Which of 11 crystals of space group I4mm has a formation energy of -1.6157 eV/atom, within 0.0800 eV/atom? To find out, the formation energy is calculated with PBE in GPAW, one candidate at a time.

Earlier calculations already provide the mean nearest-neighbour distance of each candidate, listed in the table below.

```
candidate  mean nearest-neighbour distance (Å)
ZrTiGe2O6                                1.956
PtWGe                                    2.630
LaRhGe3                                  2.605
NaLaIrO4                                 2.082
WSiGe                                    2.649
BaGaNi2Si                                2.537
K2ReICl5                                 2.696
LaRhSi3                                  2.552
CoNiRu                                   2.520
RbLaIrO4                                 2.153
KLaIrO4                                  2.127
```

The choice is guided by a trend seen in earlier results for crystals of space group I4mm: those with a larger mean nearest-neighbour distance mostly have a higher formation energy as well.

To start with, KLaIrO4 is calculated and gives -1.8050 eV/atom. The value lies below the target. A larger mean nearest-neighbour distance is needed, and RbLaIrO4, with 2.153 Å, gives -1.7308 eV/atom. The result falls short, which calls for a crystal with a larger mean nearest-neighbour distance. The choice falls on CoNiRu, at 2.520 Å, and the calculation gives 0.1376 eV/atom. After three runs, the search ends without a match. Judging by the results gathered so far and the rule that steered the search, the crystal we are looking for should have its mean nearest-neighbour distance somewhere between 2.153 Å and 2.520 Å, yet none of the candidates still untried falls in that window. The nearest result came from RbLaIrO4, at -1.7308 eV/atom.